**Thickness of a film with (100) faces required for a given minimum direct gap of AuPS4 (I-4)**

The thickness of a film with (100) faces is sought at which AuPS4 (I-4) has a minimum direct gap of 0.5 eV, with a tolerance of 0.1 eV. Calculations with PBEsol in GPAW decide the question. Structures: relaxed with PBE prior to these calculations. Runs can be performed at 6.6, 9.8, 13.1 and 16.4 Å, and at no other setting.

Run 1: at 6.6 Å, result 1.2 eV.
With 13.1 Å, the next run gives 0.5 eV. This setting was chosen because the first run, made at the outermost available setting, gave a value above the target, which leaves settings on one side only.
The deviation from 0.5 eV is within the tolerance. The search is complete after two runs.